Goal of this workflow: among 9 crystals that contain carbon, find one whose elastic constant C33 is within 10.00 GPa of 211.46 GPa. The candidates are calculated one at a time in MACE at the MACE-MPA-0 level.

For reference, the candidates and their formation energies from earlier calculations are:

| candidate | structure | formation energy (eV/atom) |
|---|---|---|
| ScTaCO | P-6m2 | -1.57 |
| Ti2NbSiC4 | P3m1 | -0.07 |
| PtSnPbC | P3m1 | 0.49 |
| Zr3CN2 | P-3m1 | -1.50 |
| ZrHfCN | P4/mmm | -1.44 |
| HfTa3P2C2 | P3m1 | -0.59 |
| Nb5C2N3 | R-3m | -0.80 |
| Si12Sn3C | P3m1 | 0.17 |
| Hf5NbC4 | P-3m1 | -0.68 |

Previous results for crystals that contain carbon show elastic constant C33 mostly decreasing as formation energy increases, so the candidates are chosen with that in mind. Our first calculation is for Si12Sn3C, with a result of 140.01 GPa. Below target. Going to a lower formation energy, we calculate Ti2NbSiC4 (-0.07 eV/atom) and get 212.63 GPa. This is the crystal we were looking for, and the search ends here.